# Finding the biaxial strain in the (110) plane for a target volume per atom in MoSi2 (I4/mmm)

We look for the biaxial strain in the (110) plane at which MoSi2 (I4/mmm) has a volume per atom of 13.561 Å³. A deviation of up to 0.020 Å³ is accepted. The calculations use PET-OMat-S in UPET. Calculations are available only at 0, +0.75, +1.5 and +2.25 %.

The first run is at +0.75 %. It gives 13.731 Å³. The current value is too high. From physics, stretching a crystal usually gives it more volume. The search therefore moves to 0 %. This run gives 13.569 Å³. This value is close enough to 13.561 Å³. The search ends after two runs.